The task is to pick, from 11 crystals of space group Cmcm, the one whose minimum direct gap is 1.785 eV within 0.100 eV. We work through the candidates one by one, using LAK in VASP.

Here is the mean nearest-neighbour distance for each candidate, as found in earlier calculations.

| candidate | mean nearest-neighbour distance (Å) |
|---|---|
| MgHf2O5 | 2.0131 |
| MgTi2O5 | 1.9058 |
| CaTi2PbO6 | 2.0920 |
| TlPbI3 | 3.3414 |
| BaCaTi2O6 | 2.1154 |
| CsPbI3 | 3.4120 |
| BiPS4 | 2.1347 |
| MgSn2O5 | 2.0151 |
| BiPO4 | 1.6840 |
| MgSiO3 | 1.8466 |
| SrCaTi2O6 | 2.0812 |

A useful pattern from earlier results: among crystals of space group Cmcm, a larger mean nearest-neighbour distance mostly comes with a smaller minimum direct gap. We will use this as a guide.

We start with MgSn2O5. The calculation gives 2.933 eV. To bring the value down toward the target, we try BiPS4, with a larger mean nearest-neighbour distance of 2.1347 Å. The result is 1.876 eV. This crystal matches the target closely enough, and the search is complete.